Tuning the static permittivity of MoS2 (P6_3/mmc) by pressure

For MoS2 (P6_3/mmc), we look for the pressure that gives a static permittivity of 13.52 within 0.07, using PBE+D3(BJ) calculations in VASP. The setup permits runs at 0, 1.5, 3 and 4.5 GPa. No intermediate or further settings enter the calculation.

We start at 0 GPa and obtain 12.87. With the first setting at the edge of the range and its value too low, the search has only one direction to go. It proceeds to 1.5 GPa, which gives 13.31. The last step goes the right way but not far enough, so we continue to 4.5 GPa. It gives 13.98. The last two runs define a line that meets the target at roughly 2.4 GPa. We take the nearest setting, 3 GPa, and get 13.67. Between the adjacent settings 1.5 GPa and 3 GPa the result passes the target of 13.52, but neither value is close enough. The best available is 3 GPa, which gives 13.67. A linear estimate puts the target at about 2.4 GPa.

The following table records each run in the sequence in which it takes place.

```
pressure (GPa)	static relative permittivity
0	12.87
1.5	13.31
4.5	13.98
3	13.67
```